Goal: find the share of I replaced by Cl that brings the band gap of KI (rock salt) to 3.883 eV within 0.060 eV, using PBEsol calculations in Quantum ESPRESSO 7.5. Runs are available only at 0, 25, 50, 75 and 100 %.

My first setting was 75 %, which gives 4.523 eV. The value is above the target. With only one point I cannot tell which way to move, so I ran a second calculation at 25 %, which gives 4.041 eV. The straight line through the last two results meets the target at about 9 %. At 0 %, the closest setting, the result is 3.862 eV. That meets the target within tolerance. I ended the search after three runs.

All runs from the steps above appear below in chronological order.

| share replaced (%) | band gap (eV) |
|---|---|
| 75 | 4.523 |
| 25 | 4.041 |
| 0 | 3.862 |